At which share of Te replaced by P does the lattice parameter a of La2SbTe3 (P4/nmm) reach 4.321 Å, within 0.005 Å? PBEsol calculations in the unnamed code are used to find out. No settings other than 0, 4.17, 8.33 and 16.67 % can be run.

The search begins at 4.17 %, with a result of 4.395 Å.

The value is above the target. To see the direction of change, the next run is at 16.67 %, which gives 4.320 Å.

This is within the tolerance, so the search ends after two runs.